We have 9 crystals of four elements and want the one whose minimum direct gap is 0.62 eV, give or take 0.08 eV. Each candidate is calculated separately with PW91 in FLEUR MaX-R8.1. The crystal structures were relaxed beforehand with PBE+D3(BJ), not with the method used for these values. The mean atomic mass is already known for every candidate, as listed below.

| candidate | structure | mean atomic mass (u) |
|---|---|---|
| BiSbTe2S | R3m | 123.60 |
| Bi2TeSeS | R3m | 131.32 |
| InBAsN | P-6m2 | 53.64 |
| LiAsNF | R3m | 28.72 |
| NaAsNF | R3m | 32.73 |
| GaBAsN | P-6m2 | 42.37 |
| AgAsNF | R3m | 53.95 |
| WMoSeS3 | P3m1 | 75.82 |
| ScBiTe2S | R3m | 108.24 |

Looking at earlier results for crystals of four elements, the ones with a higher mean atomic mass mostly show a smaller minimum direct gap, so the mean atomic mass serves as a guide in the choice.

The first candidate is Bi2TeSeS, and its minimum direct gap comes out at 0.22 eV. The result is below the target, so I moved to a crystal with a lower mean atomic mass, namely ScBiTe2S (108.24 u). That gives 0.59 eV. So this crystal is the one, found after two runs.